Search log for WSe2 (P6_3/mmc): which strain along [1-100] under uniaxial stress gives a volume per atom of 18.72 Å³, with a tolerance of 0.02 Å³? Each point is a GFN1-xTB calculation in tblite. We can run at -1.6, -0.8, 0, +0.8 and +1.6 %, with nothing in between.

The search starts at 0 %, which gives 18.85 Å³. Current result is too high, and stretching a crystal usually gives it more volume. That points to -1.6 %, which comes out at 18.62 Å³. From the last two runs, a linear estimate gives roughly -0.90 %. The closest setting that can be run is -0.8 %, and it yields 18.73 Å³. Close enough to 18.72 Å³. Done after three runs.